Among 10 crystals that contain aluminium, we searched for one with a minimum direct gap of 3.772 eV, within 0.100 eV, calculating one candidate at a time with GPAW at the r2SCAN level.

For each candidate, the table below gives the formation energy obtained in earlier calculations.

| candidate | formation energy (eV/atom) |
|---|---|
| AlGa2AsP2 (I-4m2) | −0.565 |
| TaAlPb2O6 (Pmm2) | −2.403 |
| Al2BSbAs2 (I-4m2) | −0.051 |
| Al3InO6 (Pm) | −2.644 |
| Al2In4Sb3As3 (Cm) | −0.312 |
| ScAl2InN4 (P2/m) | −1.108 |
| Ba3AlPO7 (P6_3mc) | −2.959 |
| AlBN2 (R3m) | −1.066 |
| Al5InSb5As (Cm) | −0.311 |
| AlInCu2Te4 (I-4) | −0.404 |

Since earlier results for crystals that contain aluminium show that a higher formation energy mostly goes with a smaller minimum direct gap, the candidates are chosen with this in mind.

1. For the first candidate, Al2BSbAs2, the calculation gives 0.556 eV.
2. With the result below the target, we turned to TaAlPb2O6, whose formation energy of −2.403 eV/atom is lower, and found 1.880 eV.
3. As the result is too low, Ba3AlPO7 was taken next because of its lower formation energy, −2.959 eV/atom, and it gives 3.783 eV.

This crystal is therefore the one that was looked for, and the search ends after three runs.